The task is to find a crystal with an effective hole mass of 0.733 mₑ, within 0.050 mₑ. There are 11 crystals that contain tin to choose from. We calculate them one by one with AM05 in SIESTA 5.4.2. We did not relax the structures again. They had been relaxed with PBEsol before. The minimum direct gap of every candidate is known from earlier calculations. Here they are.

| candidate | structure | minimum direct gap (eV) |
|---|---|---|
| TiSnPb2O6 | P4/mmm | 1.827 |
| Si2GeSnO8 | Imm2 | 2.340 |
| Sr3Zr2SnO9 | P4/mmm | 3.144 |
| SnS2 | I-42d | 1.923 |
| SrSn2PbO6 | I-42m | 1.830 |
| Si2SnO6 | C2 | 3.540 |
| TiSn2Pb3O9 | Pm | 1.792 |
| HfSi2SnO8 | Pm | 2.135 |
| SiGe3Sn2N8 | C2/m | 0.905 |
| Zn3CdSn2O8 | Pm | 0.745 |
| SiSn | R3m | 0.419 |

The minimum direct gap helps us here. In earlier results for crystals that contain tin, crystals with a larger minimum direct gap mostly also had a larger effective hole mass. The search begins with Sr3Zr2SnO9, which gives 1.443 mₑ. The value is above the target. Next comes Si2GeSnO8, whose minimum direct gap is smaller at 2.340 eV. The result is 1.324 mₑ. The result is too high. A crystal with a smaller minimum direct gap should help. We choose TiSn2Pb3O9, at 1.792 eV, and get 0.840 mₑ. This is too high. So we pick a crystal with a smaller minimum direct gap: SiGe3Sn2N8, with 0.905 eV. It gives 0.709 mₑ. With this crystal the search is complete.